Selecting, from crystals of four elements, a crystal of given volume per atom

The question considered here is which of 11 crystals of four elements reaches a volume per atom of 13.873 Å³ to within 0.600 Å³. Calculations in GPAW with PBEsol address it, candidate by candidate. Each candidate is listed below together with its mean atomic mass, which is already known.

<table>
<tr><th>candidate</th><th>mean atomic mass (u)</th></tr>
<tr><td>Zr2Ta2VN5 (P-6m2)</td><td>66.5</td></tr>
<tr><td>BaCdBiF (P4/nmm)</td><td>119.4</td></tr>
<tr><td>MgZnAgPb (F-43m)</td><td>101.2</td></tr>
<tr><td>K3Mg2CdF9 (P-3m1)</td><td>30.0</td></tr>
<tr><td>MgZnCd2O4 (P3m1)</td><td>47.3</td></tr>
<tr><td>TiTa2W2C5 (C2/m)</td><td>83.8</td></tr>
<tr><td>BaAlSiH (P3m1)</td><td>48.4</td></tr>
<tr><td>AlGa2Sb2As (P3m1)</td><td>80.8</td></tr>
<tr><td>Ge3PbTeSe3 (P4/mmm)</td><td>98.7</td></tr>
<tr><td>Cd4Te2SeS (P2/m)</td><td>102.0</td></tr>
<tr><td>Si3GeSn2N8 (Pm)</td><td>36.2</td></tr>
</table>

For crystals of four elements, previous results suggest that the mean atomic mass and the volume per atom tend to rise together: those with a higher mean atomic mass mostly have a larger volume per atom. This serves as a guide in the present search. The search begins with Cd4Te2SeS, for which the calculation gives 23.800 Å³. Since the result exceeds the target, the next candidate is chosen with a lower mean atomic mass. This is BaAlSiH, with a mean atomic mass of 48.4 u, and its calculation yields 20.422 Å³. The result is above the target, which points to a crystal with a lower mean atomic mass. For K3Mg2CdF9, with a mean atomic mass of 30.0 u, the value obtained is 13.939 Å³. With this result, the crystal sought has been found, the target of 13.873 Å³ having been met after three runs.